Mean nearest-neighbour distance of LaPd3B (Pm-3m) as a function of pressure

Calculations with r2SCAN in VASP 6.6.1 are used to locate the pressure at which the mean nearest-neighbour distance of LaPd3B (Pm-3m) equals 2.3387 Å to within 0.0040 Å. Runs are available only at 0, 4, 8 and 16 GPa.

We begin at 16 GPa and obtain 2.3045 Å. Because pressure usually brings the atoms closer together, a value that is too low calls for a move toward 4 GPa. That run gives 2.3563 Å. From the last two runs, a straight line places the target at roughly 8.1 GPa, so the nearest available setting, 8 GPa, is run next and gives 2.3372 Å. The result matches the target of 2.3387 Å within the tolerance, so the search stops after three runs.